The question: at which thickness of a film with (11-20) faces does the electron affinity of CdS (wurtzite) reach 4.028 eV, within 0.030 eV? Calculations with PBEsol in VASP 6.6.1 answer it. Runs are available only at 4.1, 6.2, 8.3 and 10.3 Å.

At 4.1 Å, the first run yields 3.790 eV.

The first run used an extreme setting. Its value is too low. Only settings on one side remain. The next run uses 8.3 Å. It gives 4.257 eV.

The target lies between the results at 4.1 Å and 8.3 Å. So the next run is at 6.2 Å, between the two. It gives 4.048 eV.

That result is close enough to the target of 4.028 eV. The search stops here.

The table lists every run described above, in the order in which it was made.

```
thickness (Å)  electron affinity (eV)
4.1                             3.790
8.3                             4.257
6.2                             4.048
```